### The refractive index of SiS2 (P3_221) as a function of pressure

The task is to find the pressure at which SiS2 (P3_221) has a refractive index of 2.66, to within 0.01. The calculations use PBEsol in VASP. The calculations can be set up for the following settings and no others: 0, 1.5, 3 and 4.5 GPa.

At 0 GPa, the first calculation yields 2.50. The first result, taken at an end of the range, was too low. This leaves only one direction open. Running with 3 GPa gives 2.61. The last two runs define a line that meets the target near 4.4 GPa. Running at 4.5 GPa, the nearest setting, gives 2.66. This meets the target of 2.66 within the tolerance, and the search stops.

All runs from this section are collected in the following table in the order they were carried out.

| pressure (GPa) | long-wavelength refractive index |
|---|---|
| 0 | 2.50 |
| 3 | 2.61 |
| 4.5 | 2.66 |